I want the pressure at which the mean nearest-neighbour distance of ScTaSn2O6 (Fm-3m) reaches 2.129 Å, within 0.003 Å. I calculate it with PBEsol in GPAW 26.7.0. Only 0, 5, 10 and 20 GPa can be computed, so I stay with those.

Starting point 20 GPa. Result: 2.103 Å. I need to correct a value that is too low. Given that pressure usually brings the atoms closer together, the setting to try is 5 GPa. It yields 2.144 Å. A linear estimate gives about 10.5 GPa. I take 10 GPa, the nearest setting, and get 2.129 Å. That is within the tolerance, so I stop here.